We want the biaxial strain in the (001) plane at which SiGe2SnO8 (C2/m) has a mean nearest-neighbour distance of 1.863 Å. A deviation of up to 0.001 Å is acceptable. The calculations use rigid-ion Morse in LAMMPS. Only the settings -1, -0.5, 0, +0.5 and +1 % are open to us.

First run: at 0 %, the result is 1.872 Å. At this point the value is too high. A known fact helps here: stretching a crystal usually moves its atoms apart. It points the search toward -1 %. The value for -1 % is 1.863 Å. The target was 1.863 Å. This result lies within the tolerance, so we stop after two runs.